# Finding the strain along [110] under uniaxial stress that gives YN (rock salt) a chosen density

Suppose we want the density of YN (rock salt) to be 5.61 g/cm³, within 0.01 g/cm³. At which strain along [110] under uniaxial stress does this happen? We find out through calculations with RPBE, run in SIESTA 5.4.2. Only -1.6, -0.8, 0, +0.8 and +1.6 % are available as settings for the runs, and any answer must be chosen from among them.

The first run is made at 0 % and gives a value of 5.67 g/cm³.

With a value that is too high, we can use what physics tells us to pick the next setting. In this case stretching a crystal usually lowers its density, which points toward +0.8 %, and that setting gives 5.64 g/cm³.

If we draw a straight line through the two most recent results, it meets the target near +1.60 %. We therefore run at +1.6 %, the closest available setting, and get 5.61 g/cm³.

That result is close enough to the target, 5.61 g/cm³, and the search ends after three runs.